## Finding the biaxial strain in the (0001) plane at which WMoS4 (P-6m2) reaches a set maximum zone-centre phonon frequency without LO shift

At which biaxial strain in the (0001) plane does the maximum zone-centre phonon frequency without LO shift of WMoS4 (P-6m2) reach 461 cm⁻¹, within 1 cm⁻¹? We answer this with PBE+D3(BJ) calculations in VASP 6.6.1. The settings available for the runs are -2, -1, 0, +1 and +2 %, and no others.

We start at +2 % and get 458 cm⁻¹.

The value from the first run, made at the extreme setting, is too low. With only one direction left, we take 0 % next. The result is 467 cm⁻¹.

Following a straight line through the two latest results, the target should lie near +1.3 %. The run at +1 %, the nearest setting, gives 463 cm⁻¹.

The target of 461 cm⁻¹ lies between the results for +1 % and +2 %, which are neighbouring settings, but neither result is within the tolerance. The closest is +1 %, with 463 cm⁻¹. A straight line between the two results reaches the target at about +1.4 %.